Finding the strain along [001] under uniaxial stress that gives MoGe2 (Pnma) the wanted density

We looked for the strain along [001] under uniaxial stress at which the density of MoGe2 (Pnma) comes to 8.246 g/cm³, give or take 0.004 g/cm³. All runs were done with SevenNet-0 in SevenNet. Runs exist for 0, +1, +2 and +3 % and for no other settings.

Starting at 0 %, we get 8.276 g/cm³. So far the result is too high. We know that stretching a crystal usually lowers its density, so the search moves to +1 %. That run gives 8.248 g/cm³. That is within the tolerance, so the search stops here.